Which of 9 crystals of space group P4/mmm has a basal-plane Drude plasma energy of 5.429 eV, within 0.100 eV? We calculate basal-plane Drude plasma energy for one candidate at a time, at the AM05 level with VASP 6.6.1. As a starting point, the table below gives the volume per atom of each candidate from earlier calculations.

| candidate | volume per atom (Å³) |
|---|---|
| Al2NiRu | 12.518 |
| NiRu | 11.805 |
| CuAu | 14.162 |
| AuPd | 15.623 |
| ZnNi | 11.480 |
| NbRh | 15.249 |
| AlNi | 11.721 |
| NiCu | 10.770 |
| AgAu | 16.713 |

Guided by earlier results for crystals of space group P4/mmm, in which a larger volume per atom mostly accompanies a higher basal-plane Drude plasma energy, the search picks candidates accordingly.

We begin with CuAu, obtaining 7.854 eV.

Next is ZnNi, whose volume per atom of 11.480 Å³ is smaller. Its result is 5.463 eV.

Matching the target of 5.429 eV, this crystal is the one sought, found after two runs.